**Screening crystals of space group C2/m that contain sulfur by maximum atomic spin moment**

This section looks for a maximum atomic spin moment of 2.521 μB among 11 crystals of space group C2/m that contain sulfur, with a tolerance of 0.100 μB. Calculations use rVV10 in the unnamed plane-wave code and are done one by one.

Earlier calculations provide the volume per atom for all candidates. They are listed here.

| candidate | volume per atom (Å³) |
|---|---|
| CrPS3 | 19.4 |
| HfVS4 | 20.4 |
| NiPS4 | 19.5 |
| NiPS3 | 18.9 |
| CrPS4 | 20.5 |
| VPtSe2S2 | 20.4 |
| VPt2S6 | 19.9 |
| MnPS4 | 20.9 |
| CoC2S2N2 | 15.3 |
| MnPS3 | 20.9 |
| Pt2MoS6 | 20.4 |

Among crystals of space group C2/m that contain sulfur, earlier results link a larger volume per atom to a larger maximum atomic spin moment in most cases. We use this to choose.

We start with VPt2S6, which gives 1.065 μB.

The result falls short of the target. We move to MnPS4, with a larger volume per atom of 20.9 Å³, and get 3.429 μB.

Linear estimate: a volume per atom of about 20.5 Å³. Nearest candidate left: CrPS4, with 20.5 Å³. Result: 2.593 μB.

That is within the tolerance, so this crystal is the one sought. The search took three runs.